Matching a required formation energy within crystals that contain zirconium

The question is which of these 8 crystals that contain zirconium has a formation energy of −1.4675 eV/atom, within 0.0800 eV/atom. The formation energy is calculated with WC in SIESTA 5.4.2, one candidate at a time. For each candidate, the mean nearest-neighbour distance from earlier calculations is as follows.

| candidate | mean nearest-neighbour distance (Å) |
|---|---|
| Zr2N2O (I4/mmm) | 2.039 |
| ZrGeO4 (P-4m2) | 1.966 |
| ZrRuSiN (R3m) | 2.231 |
| Zr3HfO8 (C222) | 2.063 |
| Zr3HfSi3Ge (Pm) | 2.612 |
| BaZr2SnO6 (Amm2) | 2.144 |
| ZrHfTi2S8 (P2) | 2.386 |
| Zr2HfPb3O9 (Cmmm) | 2.208 |

Earlier results for crystals that contain zirconium show that those with a larger mean nearest-neighbour distance mostly have a higher formation energy. That guides the choice of the next candidate.

I started with Zr3HfSi3Ge and got a formation energy of −0.9440 eV/atom. Too high. The next candidate is ZrHfTi2S8, whose mean nearest-neighbour distance is smaller at 2.386 Å, and it gives −1.4634 eV/atom. This is close enough to −1.4675 eV/atom, and the search ends here after two runs.